## Ni2Cu (I4/mmm): finding the biaxial strain in the (001) plane that gives a wanted density

At what biaxial strain in the (001) plane does the density of Ni2Cu (I4/mmm) reach 8.835 g/cm³, within 0.010 g/cm³? Calculations with MEAM in LAMMPS were used to find out. Calculations are available only at the following settings: -1, 0, +1 and +2 %.

A first calculation at 0 % yields 8.942 g/cm³.

The value so far is too high. Since stretching a crystal usually lowers its density, the next setting to try is +1 %, which gives 8.875 g/cm³.

From the last two runs, a linear estimate places the target at about +1.6 %. At +2 %, the closest available setting, the result is 8.812 g/cm³.

No setting reaches the target within the tolerance. The target of 8.835 g/cm³ lies between the results for +1 % and +2 %, which are neighbours, but neither is close enough. The nearer one is +2 %, with 8.812 g/cm³. A straight line between the two results would hit the target at about +1.6 %.

The following table gathers the runs described above, listed in the sequence in which they were made.

\begin{tabular}{lr}
\hline
strain (\%) & density (g/cm³) \\
\hline
0 & 8.942 \\
1 & 8.875 \\
2 & 8.812 \\
\hline
\end{tabular}